# Determination of the strain along [11-20] under uniaxial stress yielding a specified volume per atom for WMoTe2SeS (P3m1)

The question is at which strain along [11-20] under uniaxial stress the volume per atom of WMoTe2SeS (P3m1) comes to 21.760 Å³, within 0.020 Å³. It was answered by calculations with rev-vdW-DF2 using VASP 6.6.1. Results can be obtained at -1.6, -0.8, 0, +0.8 and +1.6 %, and at no other settings.

A first run was made at -0.8 % and gave 21.882 Å³. The result up to this point was too high. This, together with the fact that stretching a crystal usually gives it more volume, led to -1.6 % being calculated next, and 21.767 Å³ was obtained. The target of 21.760 Å³ was thus met within the tolerance, and no further runs were made.